Question: which strain along [11-20] under uniaxial stress gives AlN (wurtzite) a volume per atom of 10.496 Å³, to within 0.006 Å³? Runs with GPAW 26.7.0 at the PBEsol level settle it. No setting other than -2.25, -1.5, -0.75 and 0 % can be run.

First result: 10.535 Å³, at 0 %. With the value too high and given that stretching a crystal usually gives it more volume, the search continues at -1.5 %: 10.457 Å³. A linear estimate from the last two runs puts the target at about -0.75 %, so we run the closest setting, -0.75 %, and get 10.497 Å³. The target, 10.496 Å³, is met within tolerance, and the search ends.